Screening crystals of two elements by Sommerfeld coefficient

Among 15 crystals of two elements, we search for one whose Sommerfeld coefficient is 3.21 mJ/(K²·mol of atoms) within 0.30 mJ/(K²·mol of atoms). The candidates are calculated one by one with PBEsol+DMFT, using w2dynamics. We took the structures as relaxed with PBEsol and did not relax them again. The DMFT results are for the paramagnetic state at 600 K.

We start from results that are already available. Earlier calculations give the following values of quasiparticle mass enhancement for the candidates.

<table>
<tr><th>candidate</th><th>structure</th><th>mass enhancement</th></tr>
<tr><td>TiSi2</td><td>Fddd</td><td>1.1</td></tr>
<tr><td>Ni2Ir7</td><td>P-31m</td><td>1.2</td></tr>
<tr><td>FeIr7</td><td>Fm-3m</td><td>1.4</td></tr>
<tr><td>AlCo3</td><td>Cu3Au type</td><td>2.0</td></tr>
<tr><td>Ti3Sn</td><td>Pm-3n</td><td>1.3</td></tr>
<tr><td>NbAs</td><td>WC type</td><td>1.1</td></tr>
<tr><td>CrNi5</td><td>Cmmm</td><td>2.2</td></tr>
<tr><td>Zn6Mo</td><td>Fm-3m</td><td>1.2</td></tr>
<tr><td>NbCo2</td><td>cubic Laves</td><td>1.4</td></tr>
<tr><td>MoAs</td><td>NiAs type</td><td>1.1</td></tr>
<tr><td>TiCo</td><td>CsCl type</td><td>1.6</td></tr>
<tr><td>MnCr5</td><td>Cmmm</td><td>1.3</td></tr>
<tr><td>NbN</td><td>WC type</td><td>1.1</td></tr>
<tr><td>NiSe</td><td>NiAs type</td><td>1.5</td></tr>
<tr><td>TaFe3</td><td>Cu3Au type</td><td>2.1</td></tr>
</table>

To choose among the candidates, we relied on a trend seen in earlier results for crystals of two elements: a larger quasiparticle mass enhancement mostly comes with a larger Sommerfeld coefficient.

Our first candidate, MnCr5, gives a Sommerfeld coefficient of 2.60 mJ/(K²·mol of atoms).

The result is below the target. We therefore pick FeIr7, whose quasiparticle mass enhancement is larger at 1.4, and obtain 3.31 mJ/(K²·mol of atoms).

That matches the target of 3.21 mJ/(K²·mol of atoms), and the search stops after two runs.